### Finding the pressure that gives LaC2 (I4/mmm) a target Fermi velocity

At which pressure does the Fermi velocity of LaC2 (I4/mmm) reach 8.73 ×10⁵ m/s, within 0.02 ×10⁵ m/s? We answer this with LDA calculations in CP2K 2026.2. Keep in mind that runs are possible only at 0, 2.5, 5, 7.5 and 10 GPa.

We start at 0 GPa and obtain 8.54 ×10⁵ m/s.

The first run used a setting at one end of the range, and its value came out too low. That leaves only settings on one side, so the next run uses 5 GPa, which gives 8.74 ×10⁵ m/s.

This is close enough to 8.73 ×10⁵ m/s, so the search is complete after two runs.

By interpolation, the setting for exactly 8.73 ×10⁵ m/s is about 4.75 GPa.